We are looking for an elastic constant C12 of 28.4 GPa, within 0.3 GPa, among 8 crystals of the CdI2 type that contain sulfur. The elastic constant C12 is calculated for one crystal at a time, with PBE+D3(BJ) in the unnamed code.

Here is the formation energy of each candidate, taken from earlier calculations.

```
candidate  formation energy (eV/atom)
TiS2                            -1.43
HfS2                            -1.69
NbS2                            -1.15
ZrS2                            -1.68
PtS2                            -0.48
TaS2                            -1.17
SnS2                            -0.55
VS2                             -1.00
```

Earlier results for crystals of the CdI2 type that contain sulfur show that those with a higher formation energy mostly have a higher elastic constant C12. We use this to guide the choice. Starting with HfS2, we get 26.0 GPa. This is too low, so a crystal with a higher formation energy is chosen next: ZrS2, with a formation energy of -1.68 eV/atom. It gives 26.5 GPa. Since the result is too low, TiS2 comes next. Its formation energy of -1.43 eV/atom is higher. The calculation gives 28.6 GPa. This crystal fits the target, and the search is done.